### Finding the pressure that gives SrZrTi2O6 (P4/mmm) a chosen lattice parameter a

We want to find the pressure at which SrZrTi2O6 (P4/mmm) has a lattice parameter a of 3.826 Å, give or take 0.004 Å. To get there we run MACE-MPA-0 calculations in MACE. The settings we can run are 0, 4, 8, 12 and 16 GPa, and those are the only ones available to us.

Starting at 0 GPa, we get 3.907 Å. The value so far is too high. We know that pressure usually shortens the lattice parameters, so the next setting should be on the side this points to. That is 4 GPa, and it gives 3.880 Å.

If we draw a straight line through the last two points, it hits the target near 12.0 GPa. So we run at 12 GPa, the closest available setting, and get 3.833 Å. That step went the right way but not far enough, so we go on to 16 GPa. It gives 3.812 Å. There is no setting left to try. Between 12 GPa and 16 GPa, which are neighbours, the result passes 3.826 Å, but both runs fall outside the tolerance. We report 12 GPa as the closest, with 3.833 Å, and note that a straight line between the two results gives about 13.3 GPa.